A screen of crystals of space group P-3m1 by minimum direct gap

The question here is which of 10 crystals of space group P-3m1 reaches a minimum direct gap of 0.442 eV, within 0.080 eV. Candidates are calculated one after the other with LDA, using CP2K. The following table collects the volume per atom of the candidates, as found in earlier calculations.

| candidate | volume per atom (Å³) |
|---|---|
| SnBi4Te7 | 32.64 |
| Sc2Ge2Se5 | 22.17 |
| SiGe | 20.60 |
| In2Ge2O5 | 12.97 |
| CaCd2P2 | 21.18 |
| ScAl2N3 | 10.70 |
| Na2AlGaO4 | 11.39 |
| Al2SeS | 22.36 |
| Ge2Bi2Te5 | 29.76 |
| Sc2InN3 | 11.38 |

Within crystals of space group P-3m1, previous results show an opposite trend between the two properties: as the volume per atom increases, the minimum direct gap mostly decreases. The next candidate is chosen with this in mind. For the first candidate, Sc2InN3, the calculation gives 2.044 eV. That is above the target. The next candidate therefore has a larger volume per atom: Ge2Bi2Te5, at 29.76 Å³, which gives 0.408 eV. This crystal fits the search, and no further candidates are needed.